**Locating the biaxial strain in the (0001) plane that yields a desired strain normal to the plane for Si3N4 (P31c)**

At which biaxial strain in the (0001) plane does the strain normal to the plane of Si3N4 (P31c) reach 0.3 %, within 0.1 %? We answer this with PET-OMat-S calculations in UPET. Runs can be carried out only at -1, -0.5, +0.5 and +1 %, with no intermediate settings.

At -1 %, the initial calculation yields 0.6 %.

-0.5 % is chosen next because the value is too high and a crystal that is stretched in a plane usually gets thinner across it. This run gives 0.3 %. This lies within the tolerance, and the search ends after two runs.